The aim is to find the share of Se replaced by S at which the density of Sn3PbSe4 (Pm-3m) reaches 6.05 g/cm³, within 0.04 g/cm³, using PET-OMat-S calculations in UPET. Runs are possible only at the following settings: 0, 25, 50, 75 and 100 %.

A first run at 100 % comes out at 5.62 g/cm³. Too low at the extreme setting means the remaining settings are all on one side. The next run uses 75 % and returns 5.83 g/cm³. Using a straight line through the two latest results gives about 49 %, and the run at 50 %, the nearest setting, gives 6.03 g/cm³. This meets the target: at 50 % the value is 6.03 g/cm³, after three runs.

For reference, all runs carried out so far are collected here in the order they were made.

| share replaced (%) | density (g/cm³) |
|---|---|
| 100 | 5.62 |
| 75 | 5.83 |
| 50 | 6.03 |